Finding the share of Se replaced by Te that gives Fe2SeS (single layer) a chosen mean nearest-neighbour distance

The task: find the share of Se replaced by Te at which Fe2SeS (single layer) has a mean nearest-neighbour distance of 2.192 Å, to within 0.001 Å. We compute with SevenNet-0 in SevenNet 0.13.0. The set of possible settings consists of 0, 25, 50, 75 and 100 % and nothing in between.

The search begins at 0 %, which gives 2.189 Å. The run at the extreme setting returns a value below the target. This leaves settings on one side only, and the next candidate there is 50 %. It yields 2.207 Å. The target lies between the results at 0 % and 50 %, so we run at 25 %, between them. It gives 2.194 Å. No available setting meets the tolerance. The neighbours 0 % and 25 % bracket the target 2.192 Å, and 25 % comes closest with 2.194 Å. Linear interpolation between them puts the target at about 15 %.